Calculations with PET-OMat-S in UPET are used to find the biaxial strain in the (0001) plane at which the volume per atom of Nb3Mn8Al (P3m1) comes to 12.80 Å³, within 0.02 Å³. The available runs cover -3, -2, -1 and 0 % and nothing in between.

We start at 0 % and obtain 12.91 Å³.

The value so far is too high. Since stretching a crystal usually gives it more volume, the next setting to try is -2 %, which gives 12.66 Å³.

A straight line through the last two runs reaches the target at about -0.9 %. The nearest available setting is -1 %, which gives 12.79 Å³.

The value meets the target of 12.80 Å³ within the tolerance. The search is complete after three runs.